The search seeks, among 12 films that contain zinc, one with a surface energy of 0.226 J/m² to within 0.040 J/m², calculating each candidate in turn with PBE in the unnamed plane-wave code. Earlier calculations provide the mean nearest-neighbour distance for every candidate, as shown below.

| candidate | crystal structure | film | mean nearest-neighbour distance (Å) |
|---|---|---|---|
| MgZn2CdO4(010) | Amm2 | 4.0 Å | 1.959 |
| Mg3Zn2O5(010) | Immm | 8.6 Å | 2.122 |
| ZnCdO2(110) | P4/mmm | 9.2 Å | 2.191 |
| ZnBe3TeSe2S(010) | Cm | 3.8 Å | 2.152 |
| ZnSiN2(11-20) | P3m1 | 4.6 Å | 1.761 |
| InGaZnO4(11-20) | R3m | 8.4 Å | 1.967 |
| ZnPb(110) | CsCl type | 7.8 Å | 3.128 |
| ZnCdSe2(11-20) | R3m | 16.8 Å | 2.510 |
| Zn2Cd3S5(010) | Cm | 6.0 Å | 2.389 |
| HgZnTe2(11-20) | R3m | 9.1 Å | 2.686 |
| ZnCd4Te5(100) | Imm2 | 9.2 Å | 2.748 |
| MgZn3O4(11-20) | P3m1 | 6.6 Å | 1.922 |

The choice is guided by earlier results for films that contain zinc, in which the surface energy is mostly lower where the mean nearest-neighbour distance is larger. The first candidate, InGaZnO4(11-20), gives a surface energy of 0.964 J/m². The value is too high. Zn2Cd3S5(010) is calculated next, because its mean nearest-neighbour distance of 2.389 Å is larger. The result is 0.386 J/m². From the last two results, a linear estimate gives a mean nearest-neighbour distance of about 2.506 Å. The closest candidate left is ZnCdSe2(11-20) (2.510 Å), which gives 0.240 J/m². It is thus the crystal sought, found after three runs.